To find which of 12 crystals that contain tungsten reaches an elastic constant C13 of 201 GPa within 6 GPa, the candidates are calculated one after another with UPET 0.3.1 at the PET-OMAD-S level. For each of the candidates, the volume per atom has already been calculated in earlier work, and these values are collected in the table below.

| candidate | structure | volume per atom (Å³) |
|---|---|---|
| TiTaWC3 | I4mm | 10.4 |
| Al5W | P6_322 | 15.1 |
| NbWSi4 | P4/mmm | 13.9 |
| W3As4 | I4/mmm | 15.7 |
| AlW4C3 | P6_3/mmc | 11.9 |
| ZrTi2W3N6 | P3m1 | 10.1 |
| Hf3WO8 | P-4m2 | 10.5 |
| WSe3 | P6/mmm | 31.5 |
| Ti2WCN2 | P3m1 | 9.7 |
| BaHf2W2S6 | P4/mmm | 19.6 |
| ZrAlWC | P-6m2 | 14.7 |
| WSi3C4 | P3m1 | 10.9 |

The choice of candidates was guided by earlier results for crystals that contain tungsten, in which a larger volume per atom is mostly accompanied by a lower elastic constant C13.

ZrAlWC is taken as the first candidate and yields 112 GPa.

Since the target is undershot, the next candidate is Ti2WCN2, whose volume per atom is smaller at 9.7 Å³, and it returns 209 GPa.

Joining the last two results by a straight line suggests a volume per atom near 10.1 Å³. The nearest remaining candidate is ZrTi2W3N6, with 10.1 Å³, for which the result is 203 GPa.

As this result meets the target within the tolerance, this crystal is the one being looked for, and the search was complete after three runs.